**Which strain along [1-100] under uniaxial stress gives WS2 (R3m) the wanted density**

Runs with r2SCAN+D3(BJ) in the unnamed plane-wave code are used to locate the strain along [1-100] under uniaxial stress at which the density of WS2 (R3m) equals 7.643 g/cm³, within 0.005 g/cm³. Available settings for the runs: -2.4, -1.6, -0.8 and 0 %. No other values can be run.

First run at -1.6 %: 7.713 g/cm³. The value is too high. Stretching a crystal usually lowers its density, so the search moves to 0 %, which gives 7.642 g/cm³. The target was 7.643 g/cm³, and this result is within tolerance. Done. Interpolation between runs puts exactly 7.643 g/cm³ at about -0.023 %.